We search 15 crystals that contain oxygen for a band gap of 5.00 eV, within 0.20 eV, running PBE0 in the unnamed plane-wave code on a single candidate at each step. For all candidates, the mean atomic mass is available beforehand, as listed below.

| candidate | structure | mean atomic mass (u) |
|---|---|---|
| SiO2 | I-42d | 20.0 |
| Ga2O3 | C2/m | 37.5 |
| Na2O | antifluorite | 20.7 |
| SiO2 | P3_221 | 20.0 |
| ZrO2 | Pca2_1 | 41.1 |
| Al2O3 | R3m | 20.4 |
| LaAlO3 | R-3c | 42.8 |
| ZnO | wurtzite | 40.7 |
| BaZrO3 | cubic perovskite | 55.3 |
| SiO2 | P4_12_12 | 20.0 |
| HfSiO4 | I4_1/amd | 45.1 |
| SiO2 | P3_121 | 20.0 |
| CaO | rock salt | 28.0 |
| SnO | rock salt | 67.4 |
| Gd2O3 | P-3m1 | 72.5 |

Earlier results for crystals that contain oxygen show that those with a higher mean atomic mass mostly have a smaller band gap. This guides the choice of the next candidate.

First, we calculate SnO and obtain 1.67 eV.

The result lies below the target. We move to a lower mean atomic mass and take ZnO (40.7 u), which yields 3.22 eV.

To bring the result up toward the target, we choose a lower mean atomic mass: CaO with 28.0 u, giving 6.05 eV.

We next calculate Ga2O3, whose mean atomic mass of 37.5 u lies nearest to the estimate of about 32.7 u from a straight line through the last two results. It gives 4.88 eV.

The search therefore ends with this crystal as the one sought.